Finding the biaxial strain in the (0001) plane that gives Si5GeN8 (R-3m) the wanted band gap

The task is to find the biaxial strain in the (0001) plane at which the band gap of Si5GeN8 (R-3m) reaches 2.391 eV, within 0.020 eV. We answer this with PBE calculations in VASP 6.6.1. You can pick from 0, +0.8, +1.6 and +2.4 %, and no other settings are possible for the runs.

The first setting is +1.6 %, which gives 2.153 eV. Too low so far. To see which way the value moves, we try +0.8 % and get 2.285 eV. The linear estimate from the last two runs is about +0.16 %. At 0 %, the nearest available setting, we get 2.386 eV. That is close enough to 2.391 eV, and the search ends after three runs.